# Which pressure brings AlInO3 (P6_3/mmc) to the target mean nearest-neighbour distance?

We want the pressure that brings the mean nearest-neighbour distance of AlInO3 (P6_3/mmc) to 1.9433 Å, allowing 0.0008 Å either way. Calculations with SevenNet-0+D3(BJ) in SevenNet 0.13.0 settle this. Calculations are only available at the following settings: 0, 1.5, 3 and 4.5 GPa.

To begin with, we calculate at 0 GPa and get 1.9479 Å. With the value too high at this point, the physics helps: pressure usually brings the atoms closer together. Following that, the next setting is 3 GPa, which gave 1.9376 Å. The linear estimate from the last two runs is about 1.3 GPa. The nearest setting we can use is 1.5 GPa, and it gives 1.9427 Å. That is within the tolerance, so the search stops here.